Which of these 13 crystals that contain antimony has a Debye temperature of 230.5 K, within 8.0 K? We calculate the Debye temperature one candidate at a time, using PET-OMAD-S in UPET. Earlier runs already give the volume per atom for all candidates. See the table.

\begin{tabular}{lrr}
\hline
candidate & structure & volume per atom (Å³) \\
\hline
GaIn4Sb5 & Imm2 & 33.317 \\
Al4BiSb2As & I-42m & 28.063 \\
Cu3SbTe4 & I-42m & 27.358 \\
TaNb3Ru4Sb4 & P-43m & 19.127 \\
GaHgSbTe & R3m & 31.338 \\
Ga7Sb6As & R3m & 27.673 \\
Ca2Mg3CdSb4 & Cm & 27.672 \\
CdAgSb & half-Heusler & 23.426 \\
GaInSbAs & Pmm2 & 28.360 \\
TaNbSb2 & Imm2 & 20.720 \\
AlB2SbP2 & I-4m2 & 16.312 \\
Al2In3SbN4 & Cm & 16.033 \\
In6Sb5P & P-3m1 & 26.155 \\
\hline
\end{tabular}

In earlier results for crystals that contain antimony, volume per atom and Debye temperature mostly move in opposite directions. A larger volume per atom points to a lower Debye temperature. The next candidate is picked on that basis.

The first run is on GaIn4Sb5. It gives 196.0 K.

Too low, so we look for a smaller volume per atom. GaHgSbTe has 31.338 Å³. It gives 172.9 K.

The run on GaHgSbTe did not follow the volume per atom trend. The result moved away from the target. The search goes on. To bring the value up, GaInSbAs follows, whose volume per atom of 28.360 Å³ is smaller. Result: 228.6 K.

This crystal fits the target 230.5 K. The search ends here, after three runs.